Search over biaxial strain in the (001) plane for a given density of Sc3InN4 (Pm-3m)

The aim is to find the biaxial strain in the (001) plane at which the density of Sc3InN4 (Pm-3m) reaches 5.70 g/cm³, to within 0.01 g/cm³. This is answered with CHGNet 0.3.0+D3(BJ) calculations in the chgnet package. The set of permitted settings is limited to -2.4, -1.6, -0.8 and 0 %, and any run must use one of these.

At -0.8 %, the starting point, the result is 5.60 g/cm³. It is known that stretching a crystal usually lowers its density. With the present value too low, the search therefore moves to -2.4 %, which returns 5.69 g/cm³. The result is within tolerance, which concludes the search.